Sought is a crystal among 8 crystals of space group P-62m whose density of states near the Fermi level lies within 0.009 states/eV per atom of 0.509 states/eV per atom. Calculations use HSE06 in the unnamed code, one candidate after another.

From earlier calculations, the candidates have the mean nearest-neighbour distances shown in the table.

```
candidate	mean nearest-neighbour distance (Å)
TaMoSi	2.549
Zr3Al3Cu2Rh	2.584
ZrTiSi	2.658
Rh5Mo	2.657
Al2Ni	2.483
ZrRuSi	2.566
Zr3Al3NiCu2	2.556
TiTaSi	2.562
```

Among crystals of space group P-62m, a larger mean nearest-neighbour distance has mostly gone with a higher density of states near the Fermi level in earlier results, so the search uses this as a guide.

1. Starting with ZrRuSi, the result is 0.335 states/eV per atom.
2. Too low. Next is Rh5Mo, chosen for its larger mean nearest-neighbour distance of 2.657 Å, and it gives 0.690 states/eV per atom.
3. The result lies above the target, so Zr3Al3Cu2Rh, whose mean nearest-neighbour distance is smaller at 2.584 Å, is tried. It gives 0.508 states/eV per atom.

That matches the target of 0.509 states/eV per atom, and the search stops after three runs.